**AlAgO2 (R-3m): adjusting biaxial strain in the (10-10) plane to reach a chosen density**

At which biaxial strain in the (10-10) plane does the density of AlAgO2 (R-3m) come to 6.263 g/cm³, within 0.010 g/cm³? We answer this with B1WC runs in VASP 6.6.1. The setup allows runs at 0, +0.8, +1.6 and +2.4 % and at no other settings.

First run at 0 %: 6.416 g/cm³. We know that stretching a crystal usually lowers its density. With the value too high, the next setting is +0.8 %, and it returns 6.340 g/cm³.

A straight line through the last two runs reaches the target at about +1.61 %. The nearest available setting is +1.6 %, and it gives 6.265 g/cm³. The result falls within the tolerance, and the search ends.